Let's find the pressure at which the lattice parameter c of ScTaO4 (P-4m2) hits 5.1040 Å, within 0.0040 Å. We use GPAW 26.7.0 with PBEsol for each run. The list of possible settings is short: 0, 1.5, 3 and 4.5 GPa. Nothing outside that list can be run.

We begin at 0 GPa, which gives 5.1344 Å. Here the physics tells us where to go: pressure usually shortens the lattice parameters. Our value is too high, so we step to 3 GPa and get 5.0960 Å. The runs at 0 GPa and 3 GPa bracket the target. At 1.5 GPa, between them, we get 5.1150 Å. The target lies between the results for 1.5 GPa and 3 GPa, which are neighbouring settings, but neither result is within the tolerance. The closest is 3 GPa, with 5.0960 Å. A straight line between the two results reaches 5.1040 Å at about 2.4 GPa.